We look among 9 films with (100) faces that contain oxygen for one with an electron affinity of 3.384 eV, to within 0.090 eV. Each candidate is calculated separately with HSE06 in the unnamed code. The structures used here were first relaxed with PBE. The tabulated values were then calculated on those fixed structures.

The band gaps of the candidates, known from earlier calculations, are as follows:

| candidate | crystal structure | film | band gap (eV) |
|---|---|---|---|
| SrCaTi2O6(100) | I-42m | 10.9 Å | 4.098 |
| SrZrTiPbO6(100) | I-4 | 11.4 Å | 3.869 |
| Mg2SnO4(100) | Pbam | 13.0 Å | 3.204 |
| SnO2(100) | P4_2/nmc | 14.4 Å | 1.655 |
| ZrO2(100) | Pca2_1 | 13.3 Å | 5.130 |
| SrTiO3(100) | I4/mcm | 11.1 Å | 4.012 |
| Al2O3(100) | Pbcn | 7.1 Å | 5.592 |
| GdScO3(100) | Pnma | 11.5 Å | 4.614 |
| MgZn3Cd2O6(100) | C2 | 15.2 Å | 2.219 |

In earlier results for films with (100) faces that contain oxygen, candidates with a larger band gap mostly showed a smaller electron affinity. That trend guides the selection here.

First up is SnO2(100), with a calculated electron affinity of 5.981 eV.

Since the value is too high, the next choice is GdScO3(100), whose band gap of 4.614 eV is larger. It yields 2.115 eV.

The last two results, joined by a straight line, indicate a band gap of about 3.643 eV. The next candidate is therefore SrZrTiPbO6(100), whose band gap of 3.869 eV is closest, and the calculation gives 2.741 eV.

A straight line through the last two results suggests a band gap near 3.104 eV. Mg2SnO4(100), at 3.204 eV, is the nearest remaining candidate and yields 4.406 eV.

Where this leaves us: the wanted crystal should have a band gap no lower than 3.204 eV and no higher than 3.869 eV. No candidate left untried meets that condition, so the search is closed after four runs. The best result was 2.741 eV, obtained for SrZrTiPbO6(100).